Which strain along [1-100] under uniaxial stress brings the minimum direct gap of BN (P6_3/mmc) to 5.208 eV, within 0.004 eV? Calculations with G0W0@PBE, done in VASP 6.6.1, settle this. Before these calculations, the structures had been relaxed with r2SCAN+rVV10. Calculations can be done at -3.6, -2.4, -1.2 and 0 % and at no other setting.

The first run, at 0 %, gives 5.127 eV.

The value from the first run is too low. That run used an extreme setting, so only one direction is left. We take -2.4 % next. The result is 5.186 eV.

A linear estimate from the last two runs gives about -3.3 %. The run is made at -3.6 %, the nearest setting. Result: 5.210 eV.

The target 5.208 eV is met within the tolerance. The search ends here.